Lattice parameter a of SrCu2O3 (Cmmm) as a function of pressure

The question is at which pressure the lattice parameter a of SrCu2O3 (Cmmm) reaches 3.9049 Å, within 0.0020 Å. I answered it with r2SCAN calculations in the unnamed plane-wave code. The settings available to me are 0, 1.5, 3 and 4.5 GPa, and nothing in between.

At 0 GPa, the first result is 3.9269 Å. The current value is too high. The relevant fact here is that pressure usually shortens the lattice parameters. Following it, the next setting is 1.5 GPa. That run gives 3.9153 Å. Drawing a straight line through the last two points puts the target near 2.8 GPa. The nearest setting I can use is 3 GPa. It gives 3.9045 Å. That is close enough to the target of 3.9049 Å, and I stopped there.